We are looking for a crystal among 14 crystals that contain lanthanum whose band gap is 1.437 eV, to within 0.200 eV. Each candidate is calculated with HSE06 in VASP 6.6.1, one after the other. The crystal structures were relaxed beforehand with PBE, a different method from the one used for these values.

The mean atomic mass is already known for each candidate and is listed in the table below.

<table>
<tr><th>candidate</th><th>structure</th><th>mean atomic mass (u)</th></tr>
<tr><td>La2SbClF2</td><td>P4mm</td><td>78.84</td></tr>
<tr><td>La2MgTiO6</td><td>R-3</td><td>44.60</td></tr>
<tr><td>NaLaTi2O6</td><td>I-42m</td><td>35.36</td></tr>
<tr><td>LaSb</td><td>rock salt</td><td>130.34</td></tr>
<tr><td>LaAl2BiO6</td><td>R32</td><td>49.78</td></tr>
<tr><td>La3LuO6</td><td>Pm</td><td>68.77</td></tr>
<tr><td>LiLaHfTiO6</td><td>F-43m</td><td>46.82</td></tr>
<tr><td>NaLaTi2O6</td><td>Amm2</td><td>35.36</td></tr>
<tr><td>La2ZrHfO7</td><td>Imma</td><td>59.96</td></tr>
<tr><td>La2ScTaO7</td><td>Cmmm</td><td>55.97</td></tr>
<tr><td>LaTeCl</td><td>Pnma</td><td>100.65</td></tr>
<tr><td>La2CdS4</td><td>spinel</td><td>74.07</td></tr>
<tr><td>La2LuTaO7</td><td>Cmmm</td><td>67.79</td></tr>
<tr><td>La2Te2BrCl</td><td>P2_1/c</td><td>108.06</td></tr>
</table>

Within crystals that contain lanthanum, earlier results link a higher mean atomic mass to a smaller band gap in most cases. This relation shapes the choice of candidates.

Our first calculation was for La2MgTiO6. Its band gap is 4.874 eV.

That is too high, so the next candidate should have a higher mean atomic mass. We chose LaTeCl, whose mean atomic mass is 100.65 u, and it gives 1.592 eV.

This is within the tolerance, so this crystal is the one sought.